# Which of the crystals of space group Pm-3m has the wanted maximum zone-centre phonon frequency without LO shift?

The task is to find which of 13 crystals of space group Pm-3m has a maximum zone-centre phonon frequency without LO shift of 622.45 cm⁻¹, within 10.00 cm⁻¹. For this, the maximum zone-centre phonon frequency without LO shift of one candidate after another is calculated with PBEsol, using Quantum ESPRESSO.

The table below gives the bulk modulus for each candidate, as obtained in earlier calculations.

| candidate | bulk modulus (GPa) |
|---|---|
| Ti3InN | 167.9 |
| Ca3PbO | 57.2 |
| Ca3BiN | 59.4 |
| Zr4CN3 | 262.3 |
| Sr3NCl3 | 46.8 |
| Sc3SnB | 88.8 |
| Mg3ZnO4 | 166.2 |
| Sr4Te3S | 38.5 |
| NbSi3N4 | 206.3 |
| Ti4CN3 | 294.6 |
| Ca3SnS | 42.6 |
| Mg3CdO4 | 153.2 |
| CdNi3C | 212.0 |

The choice of candidates can be guided by earlier results for crystals of space group Pm-3m. In those, the maximum zone-centre phonon frequency without LO shift was mostly higher when the bulk modulus was higher.

1. The search is started with Ti3InN. Its maximum zone-centre phonon frequency without LO shift comes out as 599.11 cm⁻¹.
2. The result lies below the target. For this reason NbSi3N4 is taken next, as its bulk modulus is higher (206.3 GPa). A value of 541.76 cm⁻¹ is obtained.
3. With NbSi3N4, the search has moved away from the target, contrary to the rule of thumb. Bulk modulus is thus only a rough guide, and further candidates are tried. A higher bulk modulus should bring the value up, so Zr4CN3 is chosen, with 262.3 GPa. Its result is 548.09 cm⁻¹.
4. A higher bulk modulus should bring the value up, so Ti4CN3 is chosen, with 294.6 GPa. Its result is 624.74 cm⁻¹.

The target, 622.45 cm⁻¹, is met within the tolerance, so the search ends with this crystal after four runs.